This search looks for the biaxial strain in the (001) plane at which SiSn3C4 (P-43m) reaches an in-plane stress of 5.11 GPa, within 0.60 GPa. I ran the calculations with optB86b-vdW in VASP. In this setup, runs are possible only at -2.4, -1.2, +1.2 and +2.4 %.

At −1.2 %, the first result was −3.10 GPa. At this point the result is too low. I know that more stretching needs more tensile stress, so the next setting to try is +1.2 %. It gave 2.84 GPa. The linear estimate from the two latest runs is +2.1 %. Taking the nearest setting, +2.4 %, I obtained 5.43 GPa. The result lies within the tolerance of the target, so no further runs are needed.

For reference, I collect every run from this section below, in the order they were carried out.

```
strain (%)  in-plane stress (GPa)
−1.2                        −3.10
1.2                          2.84
2.4                          5.43
```